The question here is which strain along [100] under uniaxial stress brings the band gap of SiO2 (C222_1) to 6.281 eV within 0.006 eV. It is answered with r2SCAN calculations in GPAW. All structures used here had first been relaxed with PBEsol. At settings other than -2, -1, 0, +1 and +2 %, no runs could be done.

The first run, at 0 %, gives 6.271 eV. This is too low, and one run does not show which way to go, so a second run is made at -2 %. It gives 6.333 eV. The runs at -2 % and 0 % enclose the target, so we continue at -1 % in between. This gives 6.300 eV. The target of 6.281 eV lies between the results for -1 % and 0 %, which are neighbours among the available settings. Neither result is within the tolerance, so the search found no matching setting. The nearest is 0 % at 6.271 eV, and linear interpolation puts the target at about -0.3 %.